**Matching a target formation energy within crystals that contain silicon**

Among 12 crystals that contain silicon, we look for a formation energy of -0.6085 eV/atom within 0.1000 eV/atom, running PBE+D3(BJ) calculations in the unnamed plane-wave code for one candidate at a time. The table shows the mean nearest-neighbour distance of every candidate, taken from earlier calculations.

```
candidate     structure  mean nearest-neighbour distance (Å)
SiGeP2             P3m1                                 2.29
ZrHfSi2O8          C2/m                                 1.79
CdSiN2            P-6m2                                 1.95
TiSiS4            P-4m2                                 2.22
SiGeSe2S2        P2_1/m                                 2.39
LiSiH3O3         Pna2_1                                 1.37
Si3As4            P-43m                                 2.40
SiGeS4             Pccm                                 2.19
ZnSiSb2             R3m                                 2.58
Mg2SiSnO6            R3                                 1.89
SiSnSb2             R3m                                 2.66
SiGe2SnSe4S4         Pm                                 2.46
```

Among crystals that contain silicon, a larger mean nearest-neighbour distance mostly goes with a higher formation energy, according to earlier results. The search uses this to pick candidates.

For Si3As4, the first candidate, we get -0.0070 eV/atom. We are above the target and move to a smaller mean nearest-neighbour distance: SiGeS4, at 2.19 Å, yields -0.5561 eV/atom. This is the crystal in question, and the search ends after two runs.